# Pressure and the volume per atom of HgSe (P3_221)

We seek the pressure at which HgSe (P3_221) has a volume per atom of 25.4 Å³, within 0.1 Å³. The answer comes from r2SCAN+D3(BJ) calculations in VASP 6.6.1. We can compute results at 0, 0.5, 1 and 2 GPa, and at no other setting.

First, a run at 0 GPa. It gives 26.4 Å³. The current result is too high. Because pressure lowers the volume per atom, the search turned to 0.5 GPa, which gave 25.9 Å³. By a linear estimate from the last two runs, the target lies near 1.00 GPa. The closest setting is 1 GPa. Its result is 25.5 Å³. This is within the tolerance, and the search ends.